Question: at which strain along [100] under uniaxial stress does the volume per atom of CaGaPt (Pnma) reach 20.48 Å³, within 0.02 Å³? Calculations with PET-OMat-S in UPET 0.3.1 answer it. Runs are available only at -2, -1, 0, +1 and +2 %.

At 0 %, the first run gives 20.40 Å³. The value so far is too low. Since stretching a crystal usually gives it more volume, the next setting is +1 %. It gives 20.49 Å³. This is within the tolerance. The search ends.